Which of 16 crystals of space group Cm had a minimum direct gap of 2.80 eV, within 0.10 eV? We calculated one candidate after another with PBE in CP2K 2026.2. From earlier calculations, the candidates had the following values of mean nearest-neighbour distance:

| candidate | mean nearest-neighbour distance (Å) |
|---|---|
| ScGaO3 | 1.949 |
| Al3SbAsP | 2.459 |
| SnPb2SeS2 | 2.907 |
| SrSiGe2S5 | 2.391 |
| ZrTa2HgO8 | 1.978 |
| Zr3Hf3N4O6 | 2.083 |
| La4S5O | 2.692 |
| AlBN2 | 1.593 |
| VGaSb4S10 | 2.383 |
| LuNb2AlO8 | 1.925 |
| La3ScO6 | 2.229 |
| GeSnTeSe | 2.815 |
| Ge4SnTe5 | 2.859 |
| Nb2B2SO7 | 1.608 |
| YSc5InN7 | 2.246 |
| Ge3TeSeS | 2.624 |

The choice was guided by earlier results for crystals of space group Cm: a larger mean nearest-neighbour distance mostly went with a smaller minimum direct gap.

For the first candidate, ZrTa2HgO8, the minimum direct gap came out as 1.74 eV.

Since the result was too low, we chose Nb2B2SO7, with a smaller mean nearest-neighbour distance of 1.608 Å. It gave 0.99 eV.

Contrary to the rule of thumb, Nb2B2SO7 took the result further from the target. The mean nearest-neighbour distance alone did not decide the outcome, and we continued. To bring the value up, we picked AlBN2, with a smaller mean nearest-neighbour distance of 1.593 Å, and obtained 2.78 eV.

That matched the target of 2.80 eV, so the search stopped after three runs.